Aim: find the pressure at which Al (fcc) has a change in volume per atom of -8.5 %, within 0.6 %. Calculations with r2SCAN in GPAW. The calculations can be done at 4, 8, 12 and 16 GPa and at no other settings.

First run at 12 GPa: -9.8 %. With the value too low and only one run so far, the next run is at 4 GPa. It gives -3.8 %. The results at 4 GPa and 12 GPa enclose the target. At 8 GPa, in between, the value is -7.0 %. The target -8.5 % falls between the results of the neighbouring settings 8 GPa and 12 GPa. Neither is within tolerance. Best available: 12 GPa, -9.8 %. By linear interpolation the target would be reached near 10.1 GPa.